Selecting from films that contain arsenic by electron affinity

The goal is an electron affinity of 3.673 eV, within 0.030 eV. We test 11 films that contain arsenic one by one, using PBE in SIESTA. We used structures relaxed with PBEsol. The band gap of the candidates, from earlier calculations, is listed below.

| candidate | crystal structure | film | band gap (eV) |
|---|---|---|---|
| AlGa2As2N(100) | Imm2 | 3.7 Å | 0.5 |
| In2AsP(11-20) | P3m1 | 6.3 Å | 1.2 |
| AlAs(10-10) | wurtzite | 13.9 Å | 1.5 |
| Al3In2As5(11-20) | R3m | 8.3 Å | 1.2 |
| Al5As2P3(110) | – | 10 Å, As at the surface | 0.8 |
| CdGeAs2(110) | I-42d | 8.4 Å | 0.6 |
| Al6SbAs5(10-10) | P31m | 12.2 Å | 1.4 |
| In3As2P(11-20) | P3m1 | 4.3 Å | 1.7 |
| In3Sb2As(11-20) | P3m1 | 6.8 Å | 0.3 |
| Al2Ga3As2P3(100) | Imm2 | 7.8 Å | 1.1 |
| Ga3InAs4(010) | Cm | 8.2 Å | 1.5 |

Earlier results for films that contain arsenic show that a larger band gap mostly goes with a smaller electron affinity. This guides the choice.

1. First, Al5As2P3(110): the electron affinity is 4.528 eV.
2. Too high, so a crystal with a larger band gap is tried: In3As2P(11-20), at 1.7 eV, which gives 3.381 eV.
3. Since the value is too low, we try Al6SbAs5(10-10). Its band gap of 1.4 eV is smaller. The result is 3.693 eV.

The tolerance is met. The search is complete after three runs.